The density of Hf3Nb3C5 (Cm) as a function of biaxial strain in the (100) plane: locating the target

We want the biaxial strain in the (100) plane at which the density of Hf3Nb3C5 (Cm) comes to 10.551 g/cm³, give or take 0.030 g/cm³, and we are finding it with MACE-MPA-0 in MACE. We can carry out the calculations at -3, -2, -1 and 0 %, and at no other settings.

At 0 %, the starting point, the result is 10.237 g/cm³. So far the result is too low. Since stretching a crystal usually lowers its density, we moved to -1 % next, and that gave 10.367 g/cm³. Following a straight line through the last two runs, the target should be near -2.4 %. At -2 %, the nearest setting available, we get 10.498 g/cm³. Right direction, not far enough yet. Going on to -3 %, we get 10.631 g/cm³. This search finds no suitable setting. The results for -3 % and -2 %, which are neighbours, enclose 10.551 g/cm³ without either falling inside the tolerance. -2 % gets closest, with 10.498 g/cm³, and a linear interpolation suggests about -2.4 % would be needed.

The table below lists every run described above, in the order in which it was done.

| strain (%) | density (g/cm³) |
|---|---|
| 0 | 10.237 |
| -1 | 10.367 |
| -2 | 10.498 |
| -3 | 10.631 |